# Dependence of the density of YInAg4 (F-43m) on share of Ag replaced by Au

Calculations with LDA in VASP are used to locate the share of Ag replaced by Au at which the density of YInAg4 (F-43m) equals 13.1 g/cm³ to within 0.2 g/cm³. Runs are available only at 0, 25, 50, 75 and 100 %.

The search starts at 0 %, where the value is 9.4 g/cm³.

The starting run, at the edge of the range, returned a value below the target. This leaves settings on a single side. The run with 25 % follows and yields 10.6 g/cm³.

A straight line through the last two runs reaches the target at about 77 %. The nearest available setting, 75 %, gives 13.1 g/cm³.

The result matches the target of 13.1 g/cm³ within the tolerance, so the search stops after three runs.

All runs are collected in the following table, in the order of calculation.

```
share replaced (%)  density (g/cm³)
0                               9.4
25                             10.6
75                             13.1
```